The target is a lattice parameter a of 2.473 Å for FeNi (P4/mmm), within 0.002 Å, and the setting to be found is the pressure. All runs use EAM in LAMMPS. The available settings are limited to 0, 5, 10 and 15 GPa, and no runs are possible between or beyond them.

At 5 GPa, the first calculation gives 2.457 Å.

So far the result is too low. It is known that pressure usually shortens the lattice parameters, and this points to 0 GPa as the next setting. That run gives 2.473 Å.

That result is close enough to 2.473 Å, and the search stops.